A crystal with a chosen work function, picked from films with (001) faces that contain selenium

This entry searches 10 films with (001) faces that contain selenium for one with a work function of 4.27 eV, within 0.07 eV. Candidates are calculated one by one with PBEsol in VASP.

The mean nearest-neighbour distance of each candidate is known from earlier calculations. The table lists them.

| candidate | crystal structure | film | mean nearest-neighbour distance (Å) |
|---|---|---|---|
| TiSe(001) | Pnma | 6.2 Å | 2.5239 |
| OsSbSe(001) | P2_1/c | 11.8 Å | 2.4677 |
| ScIn2Se3(001) | – | 8 Å, In at the surface | 2.7338 |
| PdSe2(001) | Pa-3 | 12.4 Å | 2.4627 |
| ScSe(001) | – | 8 Å, Sc at the surface | 2.6103 |
| PdSbSe(001) | P2_13 | 9.5 Å | 2.5613 |
| ScPb2Se3(001) | – | 8 Å, Pb at the surface | 2.7833 |
| NaNiSe2(001) | C2/c | 4.9 Å | 2.3884 |
| Ta4GaSe8(001) | F-43m | 15.5 Å | 2.4840 |
| Ni3SeS2(001) | – | 14 Å, Se at the surface | 2.2466 |

For films with (001) faces that contain selenium, earlier results indicate that the work function is mostly smaller where the mean nearest-neighbour distance is larger. The search uses this to decide which candidate to try.

The search starts with Ta4GaSe8(001). The result is 4.63 eV. Too high, so the search moves to a larger mean nearest-neighbour distance. PdSbSe(001) has 2.5613 Å and gives 4.75 eV. The result for PdSbSe(001) moved away from the target, against the rule of thumb. So the mean nearest-neighbour distance is not all that counts. The search goes on. To bring the result down, ScIn2Se3(001) is calculated next, with a larger mean nearest-neighbour distance of 2.7338 Å. It gives 4.31 eV. This crystal meets the target. Done.